We calculate the band gap of 10 crystals that contain oxygen one by one with PBE+D4 in CP2K 2026.2 until one lands within 0.100 eV of 4.725 eV. The crystal structures come from an earlier relaxation with PBE. Below, the table shows the mean atomic mass already available for all candidates.

| candidate | structure | mean atomic mass (u) |
|---|---|---|
| NaCu7O4 | C2/m | 44 |
| Cu7AgO4 | C2/m | 51 |
| Al6Cd4SO12 | I-43m | 36 |
| CaZn5O6 | P31m | 39 |
| AlGaO3 | R-3 | 29 |
| CaCO3 | Pnma | 20 |
| NaAuO2 | C2/m | 63 |
| MgZn2CdO4 | Amm2 | 41 |
| MgZnO2 | P-4m2 | 30 |
| AgAuAs2O6 | C2/c | 55 |

Earlier results show a trend within crystals that contain oxygen. A higher mean atomic mass mostly comes with a smaller band gap, which points to the next candidate. First, NaCu7O4 yields 0.709 eV. Too low. The next choice is CaCO3, with a lower mean atomic mass of 20 u, and it returns 4.706 eV. This crystal fits the target of 4.725 eV, and the search stops here.